The biaxial strain in the (11-20) plane at which the in-plane stress of BN (wurtzite) equals 11.30 GPa within 2.00 GPa is sought. Calculations are carried out with PBEsol in VASP 6.6.1. Calculations can be performed only at -2, -1, +1 and +2 %.

The initial setting is +2 %, for which the calculation gives 19.23 GPa. The value obtained so far is too high. Since more stretching needs more tensile stress, the next run is made with +1 %, which gives 10.01 GPa. This is within the tolerance around the target of 11.30 GPa, and the search is ended after two runs. If the results are interpolated, a value of exactly 11.30 GPa corresponds to a setting of about +1.14 %.